**Search over strain along [0001] under uniaxial stress for a given volume per atom in NaSbTe2 (R-3m)**

At which strain along [0001] under uniaxial stress does the volume per atom of NaSbTe2 (R-3m) reach 29.953 Å³, within 0.030 Å³? This is answered with LDA calculations in Quantum ESPRESSO. Calculations can be carried out only at the following settings: 0, +1.2, +2.4 and +3.6 %.

Starting at 0 %, the result is 29.773 Å³. Physically, stretching a crystal usually gives it more volume. The value so far being too low, the next run uses +1.2 % and produces 29.949 Å³. That result lies within the tolerance, so the search stops here after two runs.